### Reaching a target volume per atom in Mg2ZnO3 (Immm) through the biaxial strain in the (010) plane

The question is at which biaxial strain in the (010) plane the volume per atom of Mg2ZnO3 (Immm) reaches 9.364 Å³, within 0.020 Å³. I answered it with PET-MAD-S 1.6 calculations in UPET 0.3.1. Runs are restricted to the following settings: -2, -1, 0, +1 and +2 %.

A first calculation at +2 % returns 9.672 Å³. So far the value is too high. The next setting follows from the fact that stretching a crystal usually gives it more volume, which points to +1 %. Its result is 9.550 Å³. The last step helped but did not go far enough. At 0 %, further in the same direction, the result is 9.430 Å³. From the last two runs, a linear estimate lands at about -0.5 %. At -1 %, the closest setting available, the result is 9.313 Å³. No available setting hits 9.364 Å³ within the tolerance. The target falls between -1 % and 0 %, and of these -1 % comes closest with 9.313 Å³. Linear interpolation between them puts the target at roughly -0.6 %.